Aim: find which of 13 crystals of two elements has a band gap of 0.570 eV, within 0.040 eV. The band gap is calculated with RPBE in VASP, one candidate at a time. The structures used here come from a relaxation with PBEsol. That step came first.

Each candidate's mean atomic mass is already available:

```
candidate	structure	mean atomic mass (u)
SiGe	Cm	50
Si5Ge	I-4m2	36
AlPt3	Cu3Au type	153
NiCu	R-3m	61
CrFe2	P-3m1	55
GaAs	zinc blende	72
YFe2	cubic Laves	67
MgO	P6_3/mmc	20
Si3Ge2	C2/m	46
ZrS2	Pca2_1	52
Ta2C	CdI2 type	125
Zr2Si	I4/mcm	70
SiGe	Imm2	50
```

Earlier data on crystals of two elements: mean atomic mass and band gap mostly move in opposite directions. So a higher mean atomic mass points to a smaller band gap. This guides the selection.

GaAs is calculated first. The band gap is 0.501 eV. Too low. So the next candidate has a lower mean atomic mass. This is Zr2Si, at 70 u. Result: 0.000 eV. This step went away from the target, although the rule of thumb said otherwise. So the mean atomic mass does not explain everything. Zr2Si is set aside, and the search continues. To raise the result, we select SiGe (Cm), with a lower mean atomic mass of 50 u. Its value is 0.185 eV. This is too low. The next choice is Si5Ge, whose mean atomic mass is lower, at 36 u. It gives 0.595 eV. The result is within the tolerance. This crystal is the answer. The search took four runs.